# Finding the biaxial strain in the (001) plane at which Ti2Ta2Si3Ge (Pmm2) reaches a target volume per atom

We sought the biaxial strain in the (001) plane at which the volume per atom of Ti2Ta2Si3Ge (Pmm2) reaches 16.158 Å³, within 0.020 Å³, using MACE-MPA-0 calculations in MACE 0.3.16. Within this study, runs can be made at 0, +1.2, +2.4 and +3.6 % and at no other setting.

Starting from 0 %, we obtain 15.854 Å³. At this stage the result was too low. It is known that stretching a crystal usually gives it more volume, so +2.4 % was chosen next, giving 16.160 Å³. No further settings were tried, as this value falls within the tolerance. The search thus required two runs.